Calculations with PET-MAD-S 1.6 in UPET are used to identify which of 13 crystals of space group P-4m2 has a mean nearest-neighbour distance of 2.062 Å, within 0.030 Å. The candidates are treated one at a time. The known mean atomic masses of the candidates are listed in the table below.

| candidate | mean atomic mass (u) |
|---|---|
| HfSnO4 | 60 |
| AlGaIn2As4 | 78 |
| MgZn2Te3 | 90 |
| Ca3Zr3In2N2 | 65 |
| ZrHfNb2O8 | 49 |
| Sr2CdSe2F2 | 69 |
| GaInAsP | 73 |
| AlBSb2 | 70 |
| CdZnS2 | 60 |
| AlBAs2 | 47 |
| In4As3P | 89 |
| Ba2HCl2F | 61 |
| NbAlO4 | 31 |

Within crystals of space group P-4m2, earlier results show a larger mean nearest-neighbour distance mostly accompanying a higher mean atomic mass, which guides the selection.

A first calculation for NbAlO4 yields 1.896 Å. As the value falls short of the target, the next candidate is chosen with a higher mean atomic mass. This is ZrHfNb2O8 (49 u), which yields 2.054 Å. This crystal is therefore the one sought, and the search ends.